Picking a crystal by its minimum direct gap: a look at films with (001) faces

Which of 12 films with (001) faces has a minimum direct gap of 1.24 eV, within 0.10 eV? To find out, we calculate the minimum direct gap with r2SCAN in the unnamed code, one candidate at a time. From previous calculations, the candidates have these values of mean nearest-neighbour distance:

\begin{tabular}{lrrr}
\hline
candidate & crystal structure & film & mean nearest-neighbour distance (Å) \\
\hline
SiGeO4(001) & P2\_1/c & 9.4 Å & 1.72 \\
ZrHfO4(001) & P-42\_1m & 6.4 Å & 1.95 \\
LaBiO4(001) & C2/c & 4.1 Å & 2.15 \\
AgIO4(001) & I4\_1/a & 11.7 Å & 1.90 \\
InCl(001) & Cmcm & 15.8 Å & 2.80 \\
ScN(001) & rock salt & 11.2 Å & 2.20 \\
PbSe(001) & rock salt & 9.2 Å & 2.99 \\
HfO2(001) & rutile & 6.4 Å & 1.94 \\
Li9Bi2Sb(001) & Immm & 7.0 Å & 2.74 \\
InSb(001) & Pa-3 & 7.9 Å & 2.81 \\
Sr2NF(001) & Fd-3m & 13.2 Å & 2.56 \\
MgSiO3(001) & C2/m & 5.6 Å & 1.68 \\
\hline
\end{tabular}

Among films with (001) faces, a larger mean nearest-neighbour distance has mostly gone together with a smaller minimum direct gap in earlier results. That helps decide which candidate to try.

The search begins with ZrHfO4(001), giving 4.59 eV. The value lies above the target. A crystal with a larger mean nearest-neighbour distance should help, so PbSe(001) (2.99 Å) is next, giving 1.08 eV. A straight line through the last two results puts the target at a mean nearest-neighbour distance of about 2.94 Å. Of the crystals left, InSb(001) comes closest, at 2.81 Å, and it gives 0.97 eV. With InSb(001), the value moved away from the target rather than toward it. The mean nearest-neighbour distance is a guide, not the whole answer, so we carry on. Since the value falls short, we look for a smaller mean nearest-neighbour distance and choose Li9Bi2Sb(001), with 2.74 Å. Its result is 0.86 eV. Contrary to the rule of thumb, Li9Bi2Sb(001) takes us further from the target. The mean nearest-neighbour distance is clearly not the whole story, but the search continues. Since the value falls short, we look for a smaller mean nearest-neighbour distance and choose Sr2NF(001), with 2.56 Å. Its result is 1.20 eV. With this result, the search is over: this is the crystal we wanted, found after five runs.